This page records a search for the pressure that gives NbMoTe2Se2 (P-6m2) a lattice parameter c of 13.1893 Å, within 0.0200 Å. All runs were made with LDA in GPAW. Runs may be carried out at 0, 1.5, 3 and 4.5 GPa, and at no other settings.

The first run is made at 0 GPa, and 13.4424 Å is obtained.
Because pressure usually shortens the lattice parameters, a value that is too high indicates on which side the next setting should lie. The setting 3 GPa was taken and yielded 13.0519 Å.
The last two runs are joined by a straight line, which meets the target at about 1.9 GPa. The nearest setting, 1.5 GPa, gives 13.1924 Å.
With this, the target of 13.1893 Å is met within the tolerance, and the search is ended.